Identifying a crystal of suitable band gap among crystals that contain selenium

To find a band gap of 1.1 eV within 0.1 eV among 10 crystals that contain selenium, the candidates are calculated one by one with rSCAN in GPAW. The structures were taken from an earlier relaxation with PBEsol. The mean atomic mass of each candidate is already known and is listed below.

```
candidate         mean atomic mass (u)
NaInSe2 (R-3m)                      74
HgCdSe2 (P3m1)                     118
Y3CuTeSeS3 (P-6)                    70
BeCdSeS (P3m1)                      58
ZnAl2Se4 (I-4)                      62
TaCu3Se4 (P-43m)                    86
Cd4TeSe2S (Pmm2)                    96
TlCuSe2 (I-42d)                    106
Y3AgTeSeS3 (P-6)                    75
Hg2SeS (P3m1)                      128
```

Within crystals that contain selenium, earlier results link a higher mean atomic mass to a smaller value of band gap in most cases. The candidates are chosen accordingly.

The first candidate is Cd4TeSe2S, with a band gap of 0.9 eV.

To raise the value, the next candidate is Y3AgTeSeS3, with a lower mean atomic mass of 75 u. Its result is 1.9 eV.

A straight line through the previous two results reaches the target at a mean atomic mass of about 92 u. Calculating TaCu3Se4, the closest remaining candidate at 86 u, gives 1.7 eV.

Taken together with the rule that guided the search, the results so far place the mean atomic mass of the wanted crystal between 86 u and 96 u. None of the untried candidates has a mean atomic mass in that interval, so the search ends here after three runs. The closest result was that of Cd4TeSe2S, at 0.9 eV.